**Adjusting the strain along [110] under uniaxial stress to set the minimum direct gap of SrSe (rock salt)**

In this section, the strain along [110] under uniaxial stress was sought at which the minimum direct gap of SrSe (rock salt) reached 4.383 eV to within 0.008 eV. The runs were made with PBE0@PBE in GPAW 26.7.0. The crystal structures had been relaxed beforehand with PBEsol. Calculations could be performed at -2.4, -1.6, -0.8 and 0 %, and at these settings alone.

The first run, at 0 %, gave 4.430 eV.

The first run used the extreme setting at one end of the available range, and its value was already too high. Only settings on one side of it could therefore bring the value down, and the next run used -0.8 %, which gave 4.380 eV.

The result was therefore close enough to the target of 4.383 eV, and no further runs were made.